Which biaxial strain in the (0001) plane brings ScAu2BiO4 (P-3m1) to the wanted minimum direct gap?

Our target is a minimum direct gap of 2.06 eV for ScAu2BiO4 (P-3m1), within 0.01 eV. We vary the biaxial strain in the (0001) plane and calculate each setting with r2SCAN in GPAW. At present the workflow accepts just the settings -1.5, -0.75, 0 and +0.75 %.

The first run, at +0.75 %, gives 2.27 eV. At the outermost setting the first run gives a value that is too high. The remaining candidates all lie on one side, and the next run, with -0.75 %, gives 2.16 eV.

A linear estimate from the last two runs puts the target near -2.11 %. We run the nearest available setting, -1.5 %, and get 2.06 eV. This lies within the tolerance, and the search closes after three runs.